The question addressed here is at which share of Si replaced by Ti the volume per atom of SiO2 (P6_3/mmc) reaches 21.03 Å³, within 0.40 Å³, and calculations with SevenNet 0.13.0 at the SevenNet-l3i5+D3(BJ) level are used to answer it. Calculations are available only at 0, 25, 50, 75 and 100 %, so the answer has to be drawn from these settings.

A calculation at 75 % provides the starting value of 22.63 Å³.
This value is too high, and since a single run cannot show which direction to take, a second run is made at 100 %, giving 24.61 Å³.
The last two results, joined by a straight line, point to a setting of about 55 %. The nearest one, 50 %, gives 20.83 Å³.
Since this meets the target of 21.03 Å³ within the tolerance, the search ended here, having required three runs in all.